At which strain along [110] under uniaxial stress does the uniaxial stress of ScTaPd6 (P4/mmm) reach -8.068 GPa, within 0.700 GPa? Calculations with PET-OMat-S in UPET are used to answer this question. Calculations are available only at the following settings: -3, -1.5, +1.5 and +3 %.

An initial run is made at +3 %, and it gives 5.471 GPa. It is well established that more stretching needs more tensile stress. As the current result was too high, the setting -1.5 % was the sensible next choice, and it returned -3.633 GPa. A straight line through the previous two results meets the target at approximately -3.7 %. Running at the nearest available setting, -3 %, gives -7.956 GPa. That is close enough to the target of -8.068 GPa, so the search stops after three runs.